Using PBEsol in Quantum ESPRESSO, I look for the pressure at which SiC (wurtzite) reaches a minimum direct gap of 4.00 eV, within 0.01 eV. Available settings: 0, 5, 10 and 20 GPa. Calculations at other settings are not possible.

Starting at 0 GPa, I get 3.86 eV. My first run used the setting at one end of the range, and its result came out too low. That leaves only settings on one side, so I ran 5 GPa next, which gives 3.90 eV. Fitting a straight line to the last two runs, I expect the target near 17.5 GPa. The run at 20 GPa, the nearest option, gives 4.01 eV. The value is close enough to 4.00 eV, so I end the search after three runs.